Goal: find the biaxial strain in the (001) plane at which the mean nearest-neighbour distance of SrCaF4 (P4/mmm) equals 2.391 Å to within 0.002 Å. Method: PBEsol calculations in the unnamed code. Only the following settings can be used in a run: -3, -2, -1 and 0 %.

At −1 %, the first run gives 2.402 Å.

The next run uses −2 % and gives 2.392 Å. This choice follows from two facts: the value so far is too high, and stretching a crystal usually moves its atoms apart. This lies within the tolerance around the target, and the search is complete after two runs.